Searching crystals that contain titanium for a target formation energy

This entry looks for a formation energy of -0.6725 eV/atom, to within 0.0700 eV/atom, among 12 crystals that contain titanium, calculating one candidate at a time with PBEsol in GPAW 26.7.0. The table below collects the volume per atom of each candidate, known from previous calculations.

\begin{tabular}{lr}
\hline
candidate & volume per atom (Å³) \\
\hline
Ti3TaC4 (Pm-3m) & 10.22 \\
Ti2HgSn (Pmmm) & 18.19 \\
HfTiGe2 (Pmma) & 16.96 \\
Ti2CoNiPd2Si2 (Pm) & 13.28 \\
ZrTi3Si2Ge2 (Pmm2) & 15.82 \\
TiS (WC type) & 14.34 \\
TiMoGe4 (P2/c) & 15.22 \\
SrTi2SnO6 (P4/mmm) & 11.88 \\
HfTi5N6 (P-6m2) & 9.71 \\
HfTiS2O2 (Cmmm) & 15.20 \\
TiPd3 (Cu3Au type) & 14.49 \\
MgTi4InC2 (P-6m2) & 14.90 \\
\hline
\end{tabular}

Among crystals that contain titanium, a larger volume per atom has mostly gone with a higher formation energy in earlier results, so the choice is made with that in mind.

For TiMoGe4, the first candidate, the calculated formation energy is -0.3467 eV/atom. Too high. Next is TiS, which has a smaller volume per atom (14.34 Å³), giving -1.6474 eV/atom. The two most recent results, joined by a straight line, point to a volume per atom of roughly 15.00 Å³. MgTi4InC2, with 14.90 Å³, is the nearest remaining candidate, and its calculation gave -0.6263 eV/atom. That matches the target within tolerance, and the search ends with this crystal.